This section searches for the biaxial strain in the (001) plane at which TaWMo2P4 (Amm2) has a mean nearest-neighbour distance of 2.4588 Å, within 0.0010 Å. The runs use PBEsol in VASP 6.6.1. No values are stored for settings other than -1, 0, +1 and +2 %.

Starting at +2 % gives a value of 2.4681 Å.

It is known that stretching a crystal usually moves its atoms apart. With the current value too high, the next setting is +1 %, and it gives 2.4594 Å. That result is close enough to 2.4588 Å, and the search stops after two runs.